### A target density among crystals of space group Pmm2 that contain oxygen

The question is which of 15 crystals of space group Pmm2 that contain oxygen reaches a density of 5.3 g/cm³, with a tolerance of 0.1 g/cm³. MACE-MPA-0 calculations in MACE test one candidate at a time. The table gives the mean atomic mass, already known, for every candidate.

| candidate | mean atomic mass (u) |
|---|---|
| Cd6B2C3O3 | 55.72 |
| Ba2LaCu2BiO7 | 66.28 |
| LiLaSn2O6 | 47.93 |
| Ca2ScTaO6 | 40.21 |
| Hf3TiO8 | 59.28 |
| SrZr2PbO6 | 57.33 |
| Sr2ScTaO6 | 49.71 |
| Ba2ScTaO6 | 59.66 |
| Ti2AlAuO6 | 41.57 |
| Ba2TiSnO6 | 53.72 |
| WSi3O8 | 33.01 |
| Ba2LaTlCu2O7 | 65.93 |
| KLaHfTiO6 | 50.04 |
| CaTi2PbO6 | 43.90 |
| K2CaTiO4 | 28.77 |

Among crystals of space group Pmm2 that contain oxygen, a higher mean atomic mass mostly goes with a higher density, according to earlier results. The choice of candidate follows this. First up is Ca2ScTaO6, with a result of 4.9 g/cm³. That is too low, so a crystal with a higher mean atomic mass comes next: CaTi2PbO6, with 43.90 u. It gives 5.3 g/cm³. This crystal meets the target within the tolerance, which ends the search.